Using GPAW 26.7.0 and PBE, we look for the biaxial strain in the (001) plane at which the calculated volume per atom of InCuGeS4 (I-4) equals 22.63 Å³, allowing a deviation of 0.05 Å³. The set of possible settings is fixed: runs can be made at -2.4, -1.2, 0, +1.2 and +2.4 %, but not at any other value.

As a starting point we take 0 %, and the result is 23.15 Å³.

Our current result is too high, and we know that stretching a crystal usually gives it more volume. This tells us which side of the range to search, and the next run, with −2.4 %, gives 22.65 Å³. This result is within the tolerance, which completes the search.